The aim here is to find the volume per atom at which Rh (fcc) attains a pressure of 10.8 GPa, to within 0.8 GPa. The answer comes from calculations with revPBE, run in the unnamed code. Calculations are available only at the following settings: 13.686, 13.945, 14.218 and 14.492 Å³.

The search begins at 13.945 Å³, where the result is 5.2 GPa. It is well established that a smaller volume means a higher pressure. As the current result was too low, the setting 13.686 Å³ was the sensible next choice, and it returned 10.9 GPa. This satisfies the requirement. The setting 13.686 Å³ gives 10.9 GPa, close enough to 10.8 GPa, after two runs. An interpolation between the calculated points places the exact value of 10.8 GPa near 13.691 Å³.